### Screening films that contain barium by electron affinity

Here the task is to find, among 9 films that contain barium, a crystal with an electron affinity of 1.0 eV, within 0.1 eV. The electron affinity is calculated in Quantum ESPRESSO with PBE, candidate by candidate. The geometries come from an earlier relaxation with PBEsol. The band gap of every candidate is known from previous calculations and is collected in the following table.

```
candidate        crystal structure                     film  band gap (eV)
BaSeO3(100)                 P2_1/m                    8.9 Å           4.04
BaO(110)                 rock salt                    9.8 Å           1.34
BaH2(001)                     Pnma                    7.8 Å           2.69
BaSn2PbS4(010)                   –  12 Å, Pb at the surface           1.77
Ba2CuO3(010)                  Immm                    8.2 Å           0.73
BaTe(110)                rock salt                   19.7 Å           1.25
BaSnS2(010)                      –  12 Å, Ba at the surface           1.79
BaSrI2F2(11-20)               R-3m                    8.5 Å           3.37
Ba2PtH6(110)                  Cmce                   10.9 Å           2.05
```

Since earlier results for films that contain barium mostly pair a larger band gap with a smaller electron affinity, the candidates are chosen accordingly.

The first candidate is BaSn2PbS4(010), whose electron affinity comes out as 3.1 eV. This is too high, so a crystal with a larger band gap comes next: BaSeO3(100), with a band gap of 4.04 eV. It gives 0.9 eV. With this result the search is complete after two runs, and this crystal is the one sought.